At which biaxial strain in the (001) plane does the density of NiF2 (P4_2/mnm) reach 4.83 g/cm³, within 0.01 g/cm³? This is determined here through PBEsol calculations in GPAW 26.7.0. Calculations are available only at the following settings: -1.6, -0.8, 0, +0.8 and +1.6 %.

Starting at 0 %, the value obtained is 4.91 g/cm³. At this stage the result is too high. It is known that stretching a crystal usually lowers its density. The search therefore moves to +0.8 %, where the value is 4.87 g/cm³. From the last two runs, a linear estimate puts the target at approximately +1.60 %. The nearest setting that can be used is +1.6 %, which gives 4.83 g/cm³. This lies within the tolerance, and the search ends here.